Here the task is to find, among 11 crystals that contain silver, a crystal with an elastic constant C13 of 69.01 GPa, within 2.00 GPa. The elastic constant C13 is calculated in the unnamed code with r2SCAN, candidate by candidate.

The formation energy of every candidate is known from previous calculations and is collected in the following table.

| candidate | formation energy (eV/atom) |
|---|---|
| AlCuAg (P3m1) | −0.0030 |
| ScAgS2 (P3m1) | −1.4534 |
| LaAg2 (P6/mmm) | −0.2936 |
| AlCuAg2 (I-4m2) | −0.0176 |
| VAg3 (P4/mmm) | 0.1528 |
| Al3CoAg (P3m1) | −0.2422 |
| Ag2AuSn (P-6m2) | 0.1029 |
| AlCu2Ag (P-3m1) | −0.0064 |
| AgAuSn2 (P-3m1) | −0.0473 |
| Mg2GaAgSe4 (I-42m) | −1.0010 |
| Al5AgWMo (P4/mmm) | −0.1002 |

Earlier results for crystals that contain silver show that those with a higher formation energy mostly have a higher elastic constant C13. This relation guides the choice among the candidates.

1. Al5AgWMo is taken first, with a result of 77.74 GPa.
2. Too high a result calls for a lower formation energy. The choice falls on LaAg2, whose formation energy is −0.2936 eV/atom, and it gives 45.66 GPa.
3. A linear estimate from the last two results places the target near a formation energy of −0.1528 eV/atom. The closest remaining candidate is Al3CoAg, at −0.2422 eV/atom, which yields 67.62 GPa.

This crystal meets the target, and the search ends after three runs.